To find a crystal with an elastic constant C44 of 96 GPa, within 7 GPa, candidates from a set of 11 crystals that contain niobium are calculated one by one. The calculations use PET-OMAD-S in UPET. Listed below is the formation energy for each candidate, known from calculations carried out earlier.

```
candidate   structure  formation energy (eV/atom)
Nb3VC2N2          R3m                       −0.87
NbN           WC type                       −1.35
NbSnC2          P-3m1                        0.47
Zr2HfNb2N5        R3m                       −1.65
Nb4C5            I4/m                       −0.08
NbV3C4          Pm-3m                       −0.49
TaNbCu6Se8      P-42m                       −0.49
Nb3Ru2N5         R-3m                       −0.56
TaNbC2          P-3m1                       −0.35
TaNb           P4/nmm                        0.00
TaNbRuW         F-43m                       −0.10
```

Within crystals that contain niobium, previous results show an opposite trend between the two properties: as the formation energy increases, the elastic constant C44 mostly decreases. The next candidate is chosen with this in mind.

The search begins with NbV3C4, which gives 145 GPa. The last result is too high, so a crystal with a higher formation energy is next: TaNb, whose formation energy is 0.00 eV/atom. It gives 20 GPa. A linear estimate from the last two results places the target near a formation energy of −0.30 eV/atom. The closest remaining candidate is TaNbC2, at −0.35 eV/atom. It gives 155 GPa. By a linear estimate from the last two results, the target corresponds to a formation energy near −0.20 eV/atom. The closest remaining candidate is TaNbRuW (−0.10 eV/atom), which yields 97 GPa. This crystal meets the target of 96 GPa, which ends the search.